## Target band gap: a search among crystals that contain indium

Which of the 11 crystals that contain indium has a band gap of 0.49 eV, to within 0.08 eV? The band gap is calculated for one candidate at a time with PBEsol in Quantum ESPRESSO. Before these calculations, all structures had been relaxed with PBE.

The mean atomic mass of each candidate is already known and is listed below.

| candidate | structure | mean atomic mass (u) |
|---|---|---|
| Al4GaInN6 | Cm | 31.4 |
| GaInCuO4 | R3m | 44.6 |
| Sc4In3N7 | R-3m | 44.5 |
| ScInCu2O4 | P-31m | 43.9 |
| AlGa2In2N5 | I-4m2 | 46.6 |
| AlGa2In2N5 | C222 | 46.6 |
| GaIn3N4 | P-43m | 58.8 |
| AlInAs2N4 | P-4m2 | 43.5 |
| LaIn3B4O12 | R32 | 35.9 |
| In3SbAsP | P3m1 | 95.4 |
| In2O3 | R-3c | 55.5 |

The choice of candidate is guided by earlier results for crystals that contain indium: in these, the mean atomic mass and band gap mostly move in opposite directions, so a higher mean atomic mass points to a smaller band gap.

We begin with In3SbAsP, which gives 0.00 eV.

As the value falls short of the target, a crystal with a lower mean atomic mass is chosen next. This is GaIn3N4, at 58.8 u, and the result is 0.00 eV.

Since the value is too low, AlGa2In2N5 (I-4m2) is tried next because of its lower mean atomic mass of 46.6 u. Its result is 0.54 eV.

This crystal meets the target of 0.49 eV, which concludes the search after three runs.